**Target volume per atom of Rh (hcp) and the corresponding pressure**

Calculations with MEAM in LAMMPS were used to find the pressure at which Rh (hcp) attains a volume per atom of 13.438 Å³, within 0.010 Å³. The settings available for the runs are limited to 0, 1.5, 3, 4.5 and 6 GPa.

The first run, at 4.5 GPa, gave 13.512 Å³.

Because pressure lowers the volume per atom, a value that is too high indicates on which side the next setting should lie. Accordingly, 6 GPa was tried, with a result of 13.443 Å³.

The target of 13.438 Å³ was thus met within the tolerance, and no further runs were made.